The aim is to find which of 11 crystals that contain mercury has a Debye temperature of 184.88 K, within 1.00 K. The Debye temperature is calculated for one candidate at a time with PET-OMat-S in UPET. Earlier calculations provide the volume per atom of each candidate, as listed below.

| candidate | structure | volume per atom (Å³) |
|---|---|---|
| Hg4Te2SeS | C2/m | 26.2 |
| Cd2Hg3Te4Se | Cm | 35.4 |
| ZnHg3Se3S | R3m | 27.9 |
| LuHg | CsCl type | 24.2 |
| Ni2HgSe3 | P-3m1 | 19.8 |
| CuAgHgGeSe4 | Ama2 | 26.0 |
| Zn2Hg6Te6SeS | R3m | 32.9 |
| Cd3HgTeSeS2 | Amm2 | 29.7 |
| MgCdHg3Se5 | Imm2 | 29.8 |
| Hg4SeS3 | Pmm2 | 27.9 |
| Hg6Se5S | P3m1 | 30.2 |

Among crystals that contain mercury, a larger volume per atom has mostly come with a lower Debye temperature in earlier results. The search used this to decide which candidate to try.

MgCdHg3Se5 is calculated first, with a result of 166.45 K. This is too low, so a crystal with a smaller volume per atom is next: LuHg, whose volume per atom is 24.2 Å³. It gives 175.35 K. Because this is too low, we move to a smaller volume per atom and calculate Ni2HgSe3, whose volume per atom is 19.8 Å³. This gives 184.95 K. This crystal meets the target within the tolerance, which ended the search after three runs.